This search concerned the biaxial strain in the (0001) plane needed for AlGaO3 (R3c) to reach a volume per atom of 8.998 Å³, within 0.020 Å³. The volume per atom was calculated with PBE, using VASP. Runs were possible at -3, -2, -1 and 0 % and at no intermediate or further settings.

The search began at 0 %, which gave 9.386 Å³.

Because stretching a crystal usually gives it more volume, and the value obtained so far was too high, the appropriate next setting was -1 %. It gave 9.254 Å³.

A straight line through the last two runs reached the target at about -2.9 %. The nearest available setting was -3 %, which gave 8.993 Å³.

The search was therefore finished, having reached 8.998 Å³ within the tolerance.